Crystals that contain oxygen with a given maximum zone-centre phonon frequency without LO shift

This entry searches 12 crystals that contain oxygen for a maximum zone-centre phonon frequency without LO shift of 631.5 cm⁻¹ within 20.0 cm⁻¹. Each candidate is calculated in turn with SevenNet-0 in SevenNet 0.13.0. Known mean nearest-neighbour distance of the candidates, from earlier calculations:

\begin{tabular}{lrr}
\hline
candidate & structure & mean nearest-neighbour distance (Å) \\
\hline
SrSc2ZrO6 & R32 & 2.07 \\
MgCdSn2O4 & P3m1 & 2.16 \\
CdPbO3 & R-3 & 2.20 \\
MgCd2NiO4 & P3m1 & 2.06 \\
La2NiSiO6 & P4/mmm & 2.00 \\
LiAlPb2O6 & P4/mmm & 2.26 \\
InAgO & half-Heusler & 2.52 \\
Sr2MnSnO6 & I4/m & 2.09 \\
Zr2HfSiO8 & Amm2 & 1.93 \\
BaSr2Hf3O9 & P4/mmm & 2.24 \\
SnSiO4 & P6\_3 & 1.68 \\
LiNbO3 & R-3c & 2.01 \\
\hline
\end{tabular}

Within crystals that contain oxygen, earlier data link a larger mean nearest-neighbour distance with a lower maximum zone-centre phonon frequency without LO shift in most cases. This guides the choice, and the rule is not applied beyond crystals that contain oxygen.

A first calculation for MgCdSn2O4 yields 454.5 cm⁻¹. The result falls short of the target. Next is LiNbO3, whose mean nearest-neighbour distance is smaller at 2.01 Å, and it gives 830.5 cm⁻¹. A straight line through the last two results puts the target at a mean nearest-neighbour distance of about 2.09 Å. Sr2MnSnO6 comes nearest among those left (2.09 Å) and gives 636.8 cm⁻¹. The value lies within the tolerance, so this crystal is the answer to the search.